Calculations with LAK in VASP were used to find the biaxial strain in its plane that brings the ionisation energy of WTe2 (single layer) to 4.75 eV within 0.01 eV. Within this data set, the setting takes the values -0.8, 0, +0.8 and +1.6 % only.

Starting at 0 %, the calculation gives 4.71 eV. This is below the target. A single run does not show which direction to take, so a second run was made at +1.6 %, giving 4.79 eV.

Drawing a straight line through the last two points places the target at about +0.80 %. The run at +0.8 %, the nearest available setting, gives 4.75 eV. The deviation from the target of 4.75 eV is within the tolerance, and the search ends after three runs.